The objective was a volume per atom of 33.07 Å³ (tolerance 0.10 Å³) for ZnCdTe2 (I-42d), adjusted through the share of Zn replaced by Hg. Runs were done in LAMMPS 22 Jul 2025 with Stillinger-Weber. The available runs covered 0, 25, 50, 75 and 100 %, and nothing in between or beyond.

The starting point was 25 %. The result was 31.74 Å³.

Too low. A further run at 0 % was made to establish the direction and returned 31.06 Å³.

A straight-line estimate through the last two results gave roughly 74 %. Rounded to the nearest available setting, 75 %, this yielded 33.13 Å³.

This satisfied the target value, 33.07 Å³, within the tolerance. The search was stopped after three runs.